Objective: a maximum atomic spin moment of 3.705 μB ± 0.006 μB for MnPd2 (Pnma), reached by adjusting the biaxial strain in the (001) plane. Method: PBEsol, run in VASP. Calculations are restricted to the settings -2, -1, 0, +1 and +2 %.

The first run, at 0 %, gives 3.766 μB.
This is too high, and the direction is not yet known. A second run at -2 % gives 3.707 μB.
The search ends here, since the result is close enough to the target. Total: two runs.